## Target change in volume per atom among gold-doped crystals

Candidates are taken from 13 gold-doped crystals and calculated one by one with VASP 6.6.1 at the r2SCAN level, until one has a change in volume per atom within 0.100 % of 2.388 %. The distance to the site's neighbours of each candidate is known from earlier calculations:

| candidate | crystal structure | defect | mean distance to neighbours (Å) |
|---|---|---|---|
| Sn2Pb4Te5Se | P3m1 | Au-doped, cell of 36 atoms | 3.1285 |
| ScAl | CsCl type | Au-doped, cell of 32 atoms | 2.9168 |
| SrIr2 | cubic Laves | Au-doped, cell of 24 atoms | 2.8245 |
| HfZn2 | cubic Laves | Au-doped, cell of 24 atoms | 2.6255 |
| SrCu2As2 | I4/mmm | Au-doped, cell of 25 atoms | 2.6282 |
| Cd6Se5S | R3 | Au-doped, cell of 24 atoms | 2.5816 |
| ZnGeO3 | R-3 | Au-doped, cell of 40 atoms | 2.1597 |
| CoIrSi4 | P4/mmm | Au-doped, cell of 24 atoms | 2.5436 |
| Mg2Pb4SeS5 | P3m1 | Au-doped, cell of 36 atoms | 2.9498 |
| AgSbO3 | Fd-3m | Au-doped, cell of 40 atoms | 2.5673 |
| Mg3InAg4 | R-3m | Au-doped, cell of 32 atoms | 3.0511 |
| Ag2HgSiTe2Se2 | C2 | Au-doped, cell of 32 atoms | 2.7312 |
| HgCdTe2 | P3m1 | Au-doped, cell of 36 atoms | 2.7300 |

Earlier results for gold-doped crystals show that those with a larger distance to the site's neighbours mostly have a smaller change in volume per atom. This guides the choice of candidates.

The first candidate is Au-doped Mg3InAg4. Its change in volume per atom is -0.076 %. This is too low, so a crystal with a smaller distance to the site's neighbours is next: Au-doped AgSbO3, with 2.5673 Å. It gives -0.028 %. The value is too low. Au-doped ZnGeO3, whose distance to the site's neighbours is smaller at 2.1597 Å, is calculated next and gives 2.398 %. This is the crystal being searched for, and the search ends.